We want the biaxial strain in the (001) plane at which Ti2NiPtSi4 (Pm) has a volume per atom of 14.84 Å³, to within 0.02 Å³. The runs below use MACE-MPA-0 in MACE. For this question, the choice is limited to -1.6, -0.8, 0, +0.8 and +1.6 %, since those are the only settings at which runs are possible.

The first run, at 0 %, gives 14.73 Å³. At this point the result is too low. It is known that stretching a crystal usually gives it more volume. Following that, the next run uses +1.6 %, and the value there is 14.97 Å³. A straight line through the last two runs reaches the target at about +0.73 %. The nearest available setting is +0.8 %, which gives 14.84 Å³. This is acceptably close to the target of 14.84 Å³, so the search is complete.